Calculations with G0W0@PBEsol, carried out in VASP, are used to find the pressure at which BaS (rock salt) has a minimum direct gap of 3.245 eV, to within 0.020 eV. The crystal structures had previously been relaxed with PBEsol. At settings other than 0, 2, 4 and 6 GPa, no runs could be done.

At 0 GPa, the first calculation yields 3.514 eV. The first run was made at one end of the available range of settings, and its value was too high. Only settings on one side therefore remain, and the next run, at 2 GPa, gives 3.383 eV. A straight line through the last two runs reaches the target at about 4.1 GPa. The nearest available setting is 4 GPa, which gives 3.257 eV. This lies within the tolerance, and the search ends after three runs.